Calculations with G0W0@PBE in ABINIT 10.8.3 are used to find the biaxial strain in the (001) plane that brings the band gap of NaBr (rock salt) to 6.41 eV within 0.01 eV. The geometries were taken from an earlier relaxation with PBEsol. Only the following settings can be evaluated: 0, +1.5, +3 and +4.5 %.

The first run, at 0 %, gives 6.55 eV. The opening run was placed at the end of the range and returned a value above the target. This leaves candidate settings on one side only. The run at +1.5 % follows and yields 6.48 eV. From a straight line through the previous two points, the target should be reached at roughly +3.0 %. The next run, at +3 %, gives 6.41 eV. The result agrees with the target of 6.41 eV within the tolerance, so no further runs are needed.